The task is to find the biaxial strain in the (001) plane at which TiTaNbC3 (I4mm) has a volume per atom of 10.634 Å³, within 0.030 Å³, using r2SCAN in VASP. The choice is limited to -1.6, -0.8, 0, +0.8 and +1.6 %, since runs are possible only there.

A first run at +1.6 % yields 11.171 Å³. So far the result is too high, and stretching a crystal usually gives it more volume. The search therefore continues with +0.8 %, giving 11.031 Å³.

The last two runs, joined by a straight line, point to about −1.47 %. At −1.6 %, the nearest available setting, the value is 10.624 Å³. This is within the tolerance, so the search ends after three runs.